Films that contain silicon screened for work function

We look for a work function of 4.356 eV, within 0.040 eV, among 16 films that contain silicon. Each candidate gets its own PBEsol calculation in GPAW.

The mean nearest-neighbour distance of every candidate has been calculated before. These values appear in the table.

| candidate | crystal structure | film | mean nearest-neighbour distance (Å) |
|---|---|---|---|
| Hf2Si3Ge(100) | C2 | 8.8 Å | 2.6075 |
| Pd2SiGe(100) | Pmn2_1 | 5.2 Å | 2.4118 |
| Si3Ge4C(11-20) | P3m1 | 5.6 Å | 2.2373 |
| Sc2Pt3Si2(010) | Pbam | 4.3 Å | 2.5190 |
| TiSiGe(010) | Fdd2 | 4.3 Å | 2.4871 |
| ZrPtSi2(100) | Pmn2_1 | 8.1 Å | 2.5320 |
| PdPtSiGe(100) | Pmn2_1 | 3.6 Å | 2.4179 |
| HfMoSi(001) | Pnma | 16.3 Å | 2.5666 |
| Ti2Si3Ge(001) | P2/c | 8.6 Å | 2.5144 |
| TaSi2C3(11-20) | P3m1 | 5.6 Å | 1.7661 |
| W2Si3Ge(010) | Amm2 | 6.9 Å | 2.5361 |
| NiPdSi2(010) | P2_1/m | 10.2 Å | 2.2944 |
| HfTa2Si6(001) | C222 | 13.3 Å | 2.5811 |
| CoSi2(111) | fluorite | 15.4 Å | 2.2943 |
| NbInSi2(11-20) | R3m | 3.4 Å | 2.5611 |
| Ti2SiGe(010) | P-6m2 | 3.5 Å | 2.4814 |

Earlier work on films that contain silicon links mean nearest-neighbour distance to work function. A larger mean nearest-neighbour distance mostly comes with a smaller work function. The choice of candidates follows this. The search begins with Ti2SiGe(010). The result is 4.468 eV. Since the result is too high, the next choice is W2Si3Ge(010), with a larger mean nearest-neighbour distance of 2.5361 Å. The calculation gives 4.433 eV. The result is above the target, so we pick a crystal with a larger mean nearest-neighbour distance. This is HfMoSi(001), with 2.5666 Å. It yields 4.335 eV. This crystal meets the target. No further candidates are needed.